The minimum optical phonon frequency of crystals that contain aluminium and the choice of a crystal

Which of 11 crystals that contain aluminium reaches a minimum optical phonon frequency of 110 cm⁻¹, within 4 cm⁻¹, is settled by calculation. With PET-MAD-S 1.6 in UPET, the candidates are treated one at a time.

Earlier calculations give the bulk modulus of every candidate. These values are collected in the following table.

\begin{tabular}{lr}
\hline
candidate & bulk modulus (GPa) \\
\hline
Li2AlPd (F-43m) & 66.8 \\
AlGaIn2Sb4 (P3m1) & 46.0 \\
Y3Sc2AlN6 (Cm) & 150.3 \\
AlGaCu (Fmmm) & 105.7 \\
Al4Cu4Se7S (Imm2) & 69.3 \\
ZrHfAl4 (F-43m) & 116.4 \\
Al5AsP4 (R3m) & 77.2 \\
Al2SbAs (Pmn2\_1) & 57.9 \\
Zr10AlGaSi6 (P-31m) & 119.6 \\
Al3Ga2As4P (I-4m2) & 68.2 \\
Al2Ga2InAs5 (Imm2) & 63.5 \\
\hline
\end{tabular}

In earlier results for crystals that contain aluminium, the crystals whose bulk modulus is higher mostly have a minimum optical phonon frequency that is higher. This trend guides the choice.

The first candidate is AlGaIn2Sb4, whose minimum optical phonon frequency comes out as 32 cm⁻¹.

The result lies below the target. We therefore turn to a crystal with a higher bulk modulus, namely AlGaCu (105.7 GPa), and obtain 78 cm⁻¹.

A straight line through the last two results puts the target at a bulk modulus of about 147.2 GPa. Of the remaining candidates, Y3Sc2AlN6 comes nearest, at 150.3 GPa, and it gives 112 cm⁻¹.

With this, the crystal that matches the target of 110 cm⁻¹ has been found.